Finding the biaxial strain in the (0001) plane that gives Ga4PbTe7 (P-3m1) a chosen volume per atom

We want the biaxial strain in the (0001) plane that brings the volume per atom of Ga4PbTe7 (P-3m1) to 26.25 Å³. A deviation of up to 0.03 Å³ is accepted. The runs use PBE+D3(BJ), in VASP. Calculations can be run at -4.5, -3, -1.5 and 0 %, and at no other setting.

To begin, we take -1.5 %. This yields 26.58 Å³.

The result so far is too high. Physics gives a guide here: stretching a crystal usually gives it more volume. Following it, we choose -4.5 % and obtain 26.27 Å³.

This meets the target of 26.25 Å³. We stop here.